The task is to find the biaxial strain in the (0001) plane that brings the volume per atom of AlGaSbAs (R3m) to 27.00 Å³, within 0.05 Å³. Each run uses MACE-MPA-0 in MACE 0.3.16. Only the settings -0.8, 0, +0.8 and +1.6 % are available for this search.

The initial setting is +0.8 %, and the result is 26.69 Å³.

The current value is too low. It is known that stretching a crystal usually gives it more volume. This points the search to +1.6 %, and the run there gives 27.00 Å³. This lies within the tolerance, so the search stops here.